We search for the share of Ag replaced by Pt that brings the lattice parameter a of Ag (fcc) to 4.047 Å, within 0.001 Å, using PBEsol calculations in VASP 6.6.1. Results can be obtained for 0, 3.7, 6.25 and 12.5 %, but not for intermediate or other settings.

At 6.25 %, the first run yields 4.040 Å.

This lies below the target. To find the direction, a second run is made at 3.7 %, which gives 4.047 Å.

With the target of 4.047 Å met within tolerance, no further run is needed. The search took two runs.